At which biaxial strain in the (010) plane does the density of CoPt3Si3Ge (Pm) reach 11.312 g/cm³, within 0.005 g/cm³? Calculations with SevenNet-0 in SevenNet 0.13.0 answer this. Only the settings -2, -1, 0, +1 and +2 % are available for runs.

The search starts at 0 %, with a result of 11.235 g/cm³. It is known that stretching a crystal usually lowers its density. As the value obtained so far is too low, the search moves to -2 %, and the result there is 11.313 g/cm³. The target, 11.312 g/cm³, is reached within the tolerance, so the search ends.